At what strain along [001] under uniaxial stress does the transverse strain of Ti2Ta2Co5Ni (P4mm) come to 1.0 %, within 0.1 %? This is answered by calculations with PBEsol, carried out in VASP. The data set contains runs for -2, -1, +1 and +2 %, and for no other settings.

At +2 %, the first calculation gives −0.7 %. So far the value is too low. It is known that a crystal that is stretched in one direction usually shrinks across it. This points to −1 % as the next setting, and the run there gives 0.4 %. A straight line through the last two runs reaches the target at about −2.6 %. The nearest available setting is −2 %, which gives 0.9 %. The result is within the tolerance, so the search stops here.